# Minimum direct gap among crystals of space group Cm

The aim is to identify, among 14 crystals of space group Cm, a crystal whose minimum direct gap is 1.41 eV within 0.08 eV. Calculations with r2SCAN in GPAW are performed on one candidate at a time. Structural relaxation preceded these calculations and was performed with PBE. Each candidate's mean atomic mass has been determined previously and is shown below.

\begin{tabular}{lr}
\hline
candidate & mean atomic mass (u) \\
\hline
Si11Ge & 31.80 \\
YScGa4N6 & 41.40 \\
HfNb2GeO8 & 47.08 \\
SiGe2PbS5 & 60.09 \\
YAlGa4N6 & 39.90 \\
AlIn3O6 & 46.74 \\
ScAlIn2N4 & 44.70 \\
Al8Sb3As5 & 59.73 \\
GaAlN2 & 31.18 \\
Cd4B3SbO10 & 42.43 \\
AlGa7As5P3 & 61.41 \\
Al3BiO6 & 38.59 \\
Y5GaN6 & 49.86 \\
AlGa5N6 & 38.30 \\
\hline
\end{tabular}

Earlier results for crystals of space group Cm show that those with a higher mean atomic mass mostly have a smaller minimum direct gap, and this tendency guides the choice of candidates.

The first candidate is ScAlIn2N4, and its minimum direct gap comes out at 1.64 eV. As the result is too high, HfNb2GeO8 is chosen next, its mean atomic mass of 47.08 u being higher. It produces 1.99 eV. For HfNb2GeO8, the result moved away from the target in spite of the rule of thumb. Evidently the mean atomic mass is not all that matters, and further candidates are considered. Since the value exceeds the target, the search turns to a crystal with a higher mean atomic mass, namely Y5GaN6 (49.86 u). The result is 1.35 eV. This crystal is therefore the one sought, and the search concludes.